For LiSiNO (Pca2_1), the strain along [010] under uniaxial stress that gives a mean nearest-neighbour distance of 1.714 Å within 0.001 Å is determined with PBE, using VASP. Runs are restricted to -3.6, -2.4, -1.2 and 0 %.

The search is started at 0 %, where 1.729 Å is obtained. The value obtained so far is too high. Since stretching a crystal usually moves its atoms apart, -2.4 % was run next, and 1.718 Å was obtained. From a straight line through the two most recent results, the target is expected near -3.3 %. At -3.6 %, the closest available setting, 1.714 Å is obtained. This lies within the tolerance of the target, and the search is stopped here.

A complete list of the runs, in the order in which they were carried out, is given below.

| strain (%) | mean nearest-neighbour distance (Å) |
|---|---|
| 0 | 1.729 |
| -2.4 | 1.718 |
| -3.6 | 1.714 |